The pressure giving SiC (wurtzite) a lattice parameter c of 5.0352 Å (within 0.0020 Å) is sought. Each run uses PET-MAD-S 1.6+D3(BJ) in UPET 0.3.1. Runs are available only at 0, 1.5, 3 and 6 GPa.

At 3 GPa: 5.0115 Å. 0 GPa was chosen next because pressure usually shortens the lattice parameters and the value so far is too low. It gives 5.0349 Å. That meets the tolerance. No further runs needed.